### Determination of the biaxial strain in the (001) plane at which Ba2HfTiO6 (Pmm2) attains a specified mean nearest-neighbour distance

At which biaxial strain in the (001) plane does the mean nearest-neighbour distance of Ba2HfTiO6 (Pmm2) come to 2.137 Å, to within 0.002 Å? This is answered here by PBEsol calculations using the unnamed plane-wave code. Only the settings -2, -1, 0, +1 and +2 % can be used for runs.

The first run, at -1 %, gives 2.120 Å. The current value being too low, the next setting is taken on the side indicated by the fact that stretching a crystal usually moves its atoms apart. At 0 %, 2.130 Å is found. A linear estimate from the last two results places the target near +0.7 %. The closest setting available is +1 %, which yields 2.138 Å. The target of 2.137 Å is thus reached at +1 %, with 2.138 Å.